Which of 12 films that contain germanium reaches a work function of 4.32 eV? A deviation of up to 0.03 eV is accepted. The candidates are calculated one after the other, using PBEsol in the unnamed code. Input data: the mean nearest-neighbour distance of each candidate, from earlier calculations.

```json
[
  {"candidate": "CoRuSiGe(100)", "crystal structure": "–", "film": "14 Å, Ge at the surface", "mean nearest-neighbour distance (Å)": 2.326},
  {"candidate": "HfCo4Ge6(001)", "crystal structure": "I-42m", "film": "4.3 Å", "mean nearest-neighbour distance (Å)": 2.382},
  {"candidate": "CoNiSiGe(001)", "crystal structure": "P2_1/m", "film": "11.7 Å", "mean nearest-neighbour distance (Å)": 2.269},
  {"candidate": "HfTiSi3Ge(100)", "crystal structure": "C2", "film": "8.6 Å", "mean nearest-neighbour distance (Å)": 2.560},
  {"candidate": "NbGe2(11-20)", "crystal structure": "P6_222", "film": "3.3 Å", "mean nearest-neighbour distance (Å)": 2.494},
  {"candidate": "Cu2GeTe3(010)", "crystal structure": "–", "film": "13 Å, Te at the surface", "mean nearest-neighbour distance (Å)": 2.509},
  {"candidate": "ThCu2Ge2(100)", "crystal structure": "–", "film": "8 Å, Cu at the surface", "mean nearest-neighbour distance (Å)": 2.529},
  {"candidate": "HfGeTe(100)", "crystal structure": "P4/nmm", "film": "5.8 Å", "mean nearest-neighbour distance (Å)": 2.811},
  {"candidate": "Ga5Pt6Ge(110)", "crystal structure": "–", "film": "10 Å, Ge at the surface", "mean nearest-neighbour distance (Å)": 2.522},
  {"candidate": "LaTiGe2(001)", "crystal structure": "Cmcm", "film": "6.2 Å", "mean nearest-neighbour distance (Å)": 2.707},
  {"candidate": "TiVGe4(110)", "crystal structure": "F222", "film": "6.4 Å", "mean nearest-neighbour distance (Å)": 2.494},
  {"candidate": "NbCo6Ge6(10-11)", "crystal structure": "P6/mmm", "film": "7.5 Å", "mean nearest-neighbour distance (Å)": 2.380}
]
```

The choice of candidates relies on earlier results for films that contain germanium. There, the work function mostly falls as the mean nearest-neighbour distance rises. Those with a larger mean nearest-neighbour distance mostly have a smaller work function.

The first candidate is LaTiGe2(001). Its work function comes out as 3.51 eV. The last result is too low. A crystal with a smaller mean nearest-neighbour distance is next. This is HfCo4Ge6(001), with a mean nearest-neighbour distance of 2.382 Å. It gives 4.97 eV. Linear estimate: mean nearest-neighbour distance of about 2.527 Å. Nearest remaining candidate: ThCu2Ge2(100), at 2.529 Å. Result: 4.12 eV. Too low. The next pick is NbGe2(11-20), whose mean nearest-neighbour distance is smaller, at 2.494 Å. It gives 4.33 eV. This crystal is the one sought. The search ends after four runs.